The question was at which strain along [010] under uniaxial stress the volume per atom of GaIn3SbP3 (Pm) comes to 26.042 Å³, within 0.010 Å³. We answered it with PBEsol calculations in VASP 6.6.1. Calculations are available only at -1, -0.5, 0, +0.5 and +1 %.

The starting point was +0.5 %, which gave 26.223 Å³. So far the result is too high. It is known that stretching a crystal usually gives it more volume. The search therefore moves to -0.5 %. There the value is 26.099 Å³. Drawing a straight line through the last two results gives about -0.96 % for the target. The closest setting available, -1 %, gave 26.035 Å³. This meets the tolerance. In total, the search required three runs.